Task: find the biaxial strain in the (0001) plane at which the band gap of HfSeS (P3m1) reaches 0.600 eV, within 0.008 eV. Calculations with PBE in FLEUR answer this. Before the calculations, each structure was relaxed with PBE+D3(BJ). The answer must come from runs at 0, +0.5, +1 and +1.5 %, since these are the only settings that can be computed.

The search begins at +1 %, with a result of 0.655 eV. This is too high, and one run does not show which direction lowers it. A second run at +1.5 % gives 0.678 eV. A straight line through the last two runs reaches the target near −0.20 %. The nearest available setting, 0 %, gives 0.526 eV. From a straight line through the last two points, the target lies near +0.73 %. At +0.5 %, the nearest setting, the result is 0.602 eV. This is close enough to 0.600 eV. The search is complete.

All runs are collected in the following table in the order of execution.

\begin{tabular}{lr}
\hline
strain (\%) & band gap (eV) \\
\hline
1 & 0.655 \\
1.5 & 0.678 \\
0 & 0.526 \\
0.5 & 0.602 \\
\hline
\end{tabular}